In this example we search among 9 crystals of three elements. The goal is a mean nearest-neighbour distance of 2.28 Å, within 0.04 Å. We run r2SCAN+rVV10 calculations in VASP, one candidate after another.

Here are the candidates with their mean atomic mass. These values are known in advance.

| candidate | structure | mean atomic mass (u) |
|---|---|---|
| HgPbSe2 | P-6m2 | 141.4 |
| CoNi4Si10 | R-3m | 38.3 |
| Hg5TeSe4 | I-4m2 | 144.6 |
| FeBiTe3 | cubic perovskite | 129.5 |
| ScB2N3 | Cmcm | 18.1 |
| TlAgTe2 | I-4m2 | 141.9 |
| SiGe3O8 | Cmmm | 31.2 |
| CrSiSe3 | R-3 | 63.4 |
| PdPtS2 | R3m | 91.4 |

We can use earlier results for crystals of three elements. In these, a higher mean atomic mass usually comes with a larger mean nearest-neighbour distance. So the mean atomic mass helps us choose. The first candidate is ScB2N3. Its mean nearest-neighbour distance comes out as 1.57 Å. This falls short of the target. Next we look for a higher mean atomic mass. We take PdPtS2, whose mean atomic mass is 91.4 u. It yields 2.31 Å. So this crystal matches the target of 2.28 Å. We can stop the search now.